The share of Ge replaced by P at which Ge2SnPb (P-4m2) has a lattice parameter c of 6.294 Å (tolerance 0.001 Å) is determined from a series of MACE-MPA-0 calculations with MACE 0.3.16. Calculations are available only at 0, 6.25, 12.5 and 25 %.

The search begins at 25 % with a result of 6.275 Å. Run 1 was placed at a boundary setting and returned a value below the target. All remaining candidates lie on one side of it. The next run, at 6.25 %, returned 6.287 Å.

Right direction, insufficient step. Continuing to 0 % gives 6.294 Å. The target is reached at 0 % (6.294 Å) in three runs.